For La2Ni7 (R-3m), we look for the biaxial strain in the (0001) plane that brings the strain normal to the plane to 1.8 %, allowing a deviation of 0.2 %, and we do so by running PBEsol calculations in VASP. In answering this, we are restricted to the settings at which a run can be made, namely -2, -1, +1 and +2 %.

The first run, at +1 %, gives -0.9 %.
To correct a value that is too low, we use the fact that a crystal that is stretched in a plane usually gets thinner across it. It points to -2 % as the next setting, for which we find 1.8 %.
Since this is within the tolerance of the target, the search ends at this point.